At what share of N replaced by As does the mean nearest-neighbour distance of BN (zinc blende) reach 1.5649 Å, within 0.0300 Å? Calculations with MACE-MPA-0+D3(BJ) in MACE answer this. Only 0, 25, 50, 75 and 100 % are open to calculation.

A first calculation at 75 % gives 1.8526 Å.
The value is too high. One run cannot tell the direction. We try 25 % next and get 1.6886 Å.
The step helped but fell short. Continuing to 0 % gives 1.5653 Å.
This is within the tolerance. The search ends.